**A search among crystals that contain aluminium for a given minimum direct gap**

The question is which of 10 crystals that contain aluminium has a minimum direct gap of 1.331 eV, within 0.200 eV. The minimum direct gap is calculated with HSE03 in VASP, one candidate at a time. The geometries come from an earlier relaxation with LDA.

The mean atomic mass of each candidate is already known and is listed below.

```
candidate    structure  mean atomic mass (u)
Al2AsP            P3m1                  40.0
Y2Al3GaN6         P3m1                  34.4
ScAlO3             R-3                  24.0
AlBP2              R3m                  24.9
Sc2Al3GaN6        P3m1                  27.1
AlBAs2             R3m                  46.9
AlBN2              R3m                  16.5
GaAlAs2            R3m                  61.6
Al3In3Sb5As       P3m1                  92.4
ScAlCu2O4        P-3m1                  32.9
```

Since earlier results for crystals that contain aluminium mostly pair a higher mean atomic mass with a smaller minimum direct gap, the search is steered accordingly.

First, Al2AsP is calculated, giving 2.416 eV. Too high. Moving to a higher mean atomic mass, the next candidate is AlBAs2 (46.9 u), which gives 1.230 eV. With this value inside the tolerance, the search is complete after two runs.